## Crystals that contain calcium screened for a given formation energy

The formation energy was to come to -3.0726 eV/atom, within 0.1000 eV/atom, for one of 9 crystals that contain calcium. The candidates were calculated singly with PBEsol in VASP 6.6.1.

The table below lists the mean nearest-neighbour distance of each candidate, taken from earlier calculations.

```
candidate   structure  mean nearest-neighbour distance (Å)
CaSi2            R-3m                                 2.62
Ca2ZrSnO6      P4/mmm                                 2.19
Sr2CaBi2        P-3m1                                 3.33
CaMg4Sc         P-6m2                                 3.10
CaZrTiPbO6         Pm                                 2.01
CaTaNO2        P4/mmm                                 2.15
Ca2AgO3          C2/m                                 2.20
BaCaTi2O6        Amm2                                 2.00
CaZnSO           Pmm2                                 2.26
```

Previous results for crystals that contain calcium indicated that the formation energy mostly rose with the mean nearest-neighbour distance, those with a larger mean nearest-neighbour distance having a higher formation energy. The search followed this.

The search began with Ca2ZrSnO6, which gave -2.7310 eV/atom. This was too high, so a crystal with a smaller mean nearest-neighbour distance came next: CaZrTiPbO6, whose mean nearest-neighbour distance was 2.01 Å. It gave -2.8719 eV/atom. The result was too high. Next came BaCaTi2O6, with a smaller mean nearest-neighbour distance of 2.00 Å, which gave -3.2199 eV/atom. No untried candidate was found with a mean nearest-neighbour distance between 2.00 Å and 2.01 Å, the range in which the results and the search rule placed the wanted crystal. The nearest value recorded was -3.2199 eV/atom, for BaCaTi2O6. The search was closed at that point.